# Adjusting the in-plane stress of MnFeCo2 (Imm2) by varying the biaxial strain in the (001) plane

In this example we ask at which biaxial strain in the (001) plane the in-plane stress of MnFeCo2 (Imm2) reaches −4.82 GPa, within 1.00 GPa. We answer the question with calculations using PBEsol in VASP. The available settings are limited to -2.4, -1.2, +1.2 and +2.4 %, and the answer must be sought among these.

To begin with, we try +1.2 %, and the result is 4.53 GPa. The value so far is too high. We know that more stretching needs more tensile stress, so the next setting to try is −2.4 %. It gives −11.44 GPa. A linear estimate from the last two runs places the target near −0.9 %. The closest setting we can use is −1.2 %, and there the result is −5.32 GPa. This is within the tolerance of the target, so the search ends here after three runs.